**Finding the right strain along [001] under uniaxial stress for a chosen minimum direct gap in SiO2 (P4_2/mnm)**

At which strain along [001] under uniaxial stress does the minimum direct gap of SiO2 (P4_2/mnm) reach 4.764 eV, give or take 0.020 eV? Calculations with PBE in Elk can answer that. Results can be obtained for -1, 0, +1 and +2 % and nothing in between.

To begin with, a run at −1 % gives 5.151 eV. The opening run sat at one end of the range of settings, and its value was too high. With only one direction left to explore, we move to 0 %, which produces 5.022 eV. A linear estimate from the last two runs points to about +2.0 %. The nearest setting we can use is +2 %, and it gives 4.764 eV. This meets the target of 4.764 eV within the tolerance, so no further runs are needed. In all, the search took three runs.